This section looks for one among 10 crystals that contain oxygen with a band gap of 1.654 eV, within 0.100 eV. Candidates are calculated one at a time with PBE+D3(BJ) in VASP. Below, the mean nearest-neighbour distance of each candidate is given. All values stem from earlier calculations.

| candidate | structure | mean nearest-neighbour distance (Å) |
|---|---|---|
| GaCuO2 | P6_3/mmc | 1.898 |
| MgGeO2 | Amm2 | 1.995 |
| CaMgH4O4 | C2/m | 1.222 |
| Be5CdO6 | Cm | 1.670 |
| ZnCu2SnO4 | P4mm | 2.001 |
| VWMo2S3O5 | Cm | 2.096 |
| TaNb2VO10 | Pm | 1.823 |
| GeO2 | I4/m | 1.895 |
| CuSn7O8 | I4mm | 2.189 |
| SnSiO4 | C2 | 1.767 |

For crystals that contain oxygen, a larger mean nearest-neighbour distance mostly goes with a smaller band gap. The search uses this as a guide.

1. The first calculation is for Be5CdO6. Its band gap is 2.613 eV.
2. The result is too high. The next candidate is TaNb2VO10, with a larger mean nearest-neighbour distance of 1.823 Å. It gives 1.677 eV.

So this crystal meets the target of 1.654 eV. The search stops.